# Finding a target maximum zone-centre phonon frequency without LO shift among crystals that contain gallium

My aim was to find a crystal among 14 crystals that contain gallium with a maximum zone-centre phonon frequency without LO shift of 713 cm⁻¹, allowing a deviation of 20 cm⁻¹. Each candidate was calculated separately with MACE-MPA-0+D3(BJ) in MACE.

For every candidate the mean atomic mass was known beforehand, as shown in the table.

| candidate | structure | mean atomic mass (u) |
|---|---|---|
| GaCuI4 | P2/m | 107 |
| ScGa2InO6 | P-3m1 | 40 |
| Y2GaInN4 | R3m | 52 |
| GaIn7Te4Se4 | Pm | 106 |
| Al5GaAs4P2 | Cm | 47 |
| YGaPbO4 | I4mm | 61 |
| GaBSbP | P3m1 | 58 |
| GaInAs2 | P3m1 | 84 |
| YAlGa2O6 | R3 | 35 |
| LuGaIn2O6 | R3 | 57 |
| Ga2In6Te3Se5 | Pm | 100 |
| Al2GaInSb4 | Pmm2 | 91 |
| ScGaO3 | C2/m | 33 |
| Y2Sc3GaN6 | Cm | 39 |

I chose the next candidate based on earlier results for crystals that contain gallium, where a higher mean atomic mass usually comes with a lower maximum zone-centre phonon frequency without LO shift.

1. My first calculation was for Y2GaInN4, with a result of 541 cm⁻¹.
2. To bring the result up, I went to ScGaO3, which has a lower mean atomic mass (33 u). Its result was 700 cm⁻¹.

This crystal matches the target of 713 cm⁻¹ within the tolerance, which ended my search.